At which biaxial strain in the (111) plane does the density of Ti (fcc) come to 4.76 g/cm³, within 0.01 g/cm³? We settle this by calculations with optB86b-vdW in VASP. Calculations are available only at the following settings: -0.8, 0, +0.8 and +1.6 %.

Starting at +0.8 %, the result is 4.66 g/cm³. With the result too low, we can rely on a simple physical fact: stretching a crystal usually lowers its density. The setting that this suggests next is -0.8 %, and it gives 4.75 g/cm³. This is close enough to 4.76 g/cm³ to end the search, which took two runs in total.